Target: an effective hole mass of 1.431 mₑ, within 0.060 mₑ, among 10 crystals of four elements. Calculations are PBE+D3(BJ) in VASP 6.6.1, one candidate per run. All geometries come from an earlier relaxation with PBE. From earlier calculations I already have the band gap of each candidate:

```json
[
  {"candidate": "SiGe3Pb4C8 (I-4m2)", "band gap (eV)": 0.5},
  {"candidate": "BaSrCl2F2 (Imma)", "band gap (eV)": 5.7},
  {"candidate": "CsRbSn2Br6 (P4/mmm)", "band gap (eV)": 0.7},
  {"candidate": "MgGeAsP (I2_12_12_1)", "band gap (eV)": 1.0},
  {"candidate": "Mg2Ge2AsP3 (C2)", "band gap (eV)": 1.3},
  {"candidate": "Al3Ga2As3P2 (Imm2)", "band gap (eV)": 1.4},
  {"candidate": "Mg2Ge2As3P (C2)", "band gap (eV)": 0.8},
  {"candidate": "LaLuAl2O6 (I-42m)", "band gap (eV)": 3.9},
  {"candidate": "In2Ag3BiO6 (C2/m)", "band gap (eV)": 1.8},
  {"candidate": "Na4GeCS6 (Cm)", "band gap (eV)": 1.3}
]
```

Among crystals of four elements, a larger band gap has mostly gone with a larger effective hole mass in earlier results, so I let that guide the choice. The first candidate is SiGe3Pb4C8, and its effective hole mass comes out as 0.144 mₑ. That is too low, so next is a crystal with a larger band gap: In2Ag3BiO6, at 1.8 eV. It gives 1.567 mₑ. A straight line through the last two results puts the target at a band gap of about 1.7 eV. Among those left, Al3Ga2As3P2 comes nearest (1.4 eV), and it gives 0.340 mₑ. The search turns up nothing further. What I have so far, together with the rule behind the search, places the wanted band gap between 1.4 eV and 1.8 eV. I have no untried candidate in that range. My closest result remains 1.567 mₑ, for In2Ag3BiO6.